Which of 11 crystals that contain scandium has a band gap of 4.215 eV, within 0.060 eV? The band gap is calculated with PBEsol in GPAW 26.7.0, one candidate at a time.

The table below gives the mean nearest-neighbour distance of every candidate, taken from earlier calculations.

| candidate | structure | mean nearest-neighbour distance (Å) |
|---|---|---|
| YScInN3 | P3m1 | 2.302 |
| Sc2GeTe2Se2 | Imm2 | 2.695 |
| CsScBrCl2 | P4/mmm | 2.773 |
| Sc2TeSeO | R3m | 2.464 |
| Sc5Al2N7 | C2/m | 2.144 |
| ScBO3 | R-3c | 1.530 |
| ScCuSe2 | I-42d | 2.451 |
| Ca2ScVO6 | I4/m | 2.000 |
| ScVB2 | Pmn2_1 | 2.063 |
| Sc2InBiN4 | P4/mmm | 2.338 |
| ScAlTe2H2 | Pmm2 | 2.227 |

Previous results for crystals that contain scandium suggest a link: a larger mean nearest-neighbour distance mostly comes with a smaller band gap. The choice of candidates follows this.

The first calculation, for ScCuSe2, gives 1.066 eV.

Too low. The search moves to a smaller mean nearest-neighbour distance and takes ScBO3 (1.530 Å). Its result is 4.252 eV.

That settles it: this is the crystal that was looked for.